Search of crystals of space group Cm that contain arsenic for a given shear modulus

Target: shear modulus of 35.7 GPa, tolerance 0.7 GPa, among 10 crystals of space group Cm that contain arsenic. Shear modulus is computed per candidate, using PET-OMat-S+D3(BJ) in UPET. For each candidate, formation energy is already known from earlier calculations:

```
candidate,formation energy (eV/atom)
Al5In3Sb4As2P2,-0.16
Al3Ga3Sb2As4,-0.24
Ga2AsP,-0.34
In2AsP,-0.17
AlGaIn4As3P3,-0.23
Al2InSb2As,-0.12
AlGa2In2AsP4,-0.32
Bi4AsTe3SeBr,-0.24
Al3In3Bi3As2P,-0.02
Al2AsP,-0.49
```

For crystals of space group Cm that contain arsenic, a higher formation energy has mostly gone with a lower shear modulus in earlier results. That trend steers the selection. Starting with Al5In3Sb4As2P2, the shear modulus comes out as 27.9 GPa. Result too low. Next candidate Al3Ga3Sb2As4, formation energy −0.24 eV/atom, lower than before. Result 36.0 GPa. This crystal is the one the search was looking for.